We have been working through 9 films that contain arsenic to find one with a work function of 4.41 eV, within 0.01 eV, by calculating the work function of each candidate in turn with PBEsol in VASP 6.6.1. Earlier calculations have already given the mean nearest-neighbour distance for every candidate, and these values are collected in the following table.

```
candidate       crystal structure                     film  mean nearest-neighbour distance (Å)
BaAg2As2(100)              I4/mmm                    9.0 Å                               2.7229
BaNi2As2(100)              I4/mmm                    4.1 Å                               2.4325
HfMoAs4(010)                   Cm                    8.4 Å                               2.5471
Nb6AsP5(010)                 Imm2                   10.0 Å                               2.4685
PtAs2(001)                      –  11 Å, As at the surface                               2.4894
YCuAs2(100)                P4/nmm                    5.8 Å                               2.5864
TaNbAs4(010)                   Cm                   10.1 Å                               2.5604
AlB4As5(11-20)                R3m                    5.3 Å                               2.0848
SnAs(110)                       –  12 Å, Sn at the surface                               2.7497
```

Earlier results for films that contain arsenic show that those with a larger mean nearest-neighbour distance mostly have a smaller work function, and this was used to guide the choice of candidates.

We began with BaAg2As2(100) and obtained a work function of 3.48 eV.

Since the value lay below the target, the next candidate was BaNi2As2(100), which has a smaller mean nearest-neighbour distance of 2.4325 Å, and its calculation returned 4.48 eV.

Following a straight line through the previous two results, we looked for a mean nearest-neighbour distance near 2.4528 Å. The best match left was Nb6AsP5(010), with 2.4685 Å, and it gave 4.66 eV.

The result for Nb6AsP5(010) moved away from the target, contrary to the rule of thumb, so the mean nearest-neighbour distance is evidently not all that counts. We continued the search from there. With the value above the target, we moved to YCuAs2(100), whose mean nearest-neighbour distance of 2.5864 Å is larger, and found 4.41 eV.

That matches the target of 4.41 eV, and the search was complete.